Picking one of the crystals that contain cadmium to match a band gap

Question: which of 13 crystals that contain cadmium has a band gap of 4.5 eV, within 0.1 eV? Band gap was calculated one candidate at a time with HSE06@PBE in GPAW 26.7.0. Structures were not relaxed at this level but taken from an r2SCAN relaxation.

The mean atomic mass of each candidate is already known:

\begin{tabular}{lr}
\hline
candidate & mean atomic mass (u) \\
\hline
CdCS3 (R-3c) & 44.12 \\
BeCd2SeS2 (P3m1) & 62.82 \\
Cd2SeS (P6\_3mc) & 83.96 \\
MgCd2Te2Se (P3m1) & 97.22 \\
Cd2PI (P3m1) & 95.67 \\
MgCdHgTe3 (C222) & 120.02 \\
BaCdPF (P4/nmm) & 74.93 \\
Cd6TeS5 (Cm) & 80.20 \\
Ca5CdO6 (P2/m) & 34.07 \\
MgZnCd2O4 (Pm) & 47.31 \\
CdPbSe2 (P6\_3mc) & 119.39 \\
CdPbTe2 (P3m1) & 143.70 \\
CdPbS2 (P3m1) & 95.93 \\
\hline
\end{tabular}

Earlier results for crystals that contain cadmium show that those with a higher mean atomic mass mostly have a smaller band gap. That guides the choice here. I started with MgCdHgTe3. Result: 1.3 eV. That is below target. Next is Ca5CdO6, with a lower mean atomic mass of 34.07 u. Result: 4.5 eV. That is close enough to 4.5 eV to be within the tolerance, so this crystal is the one sought.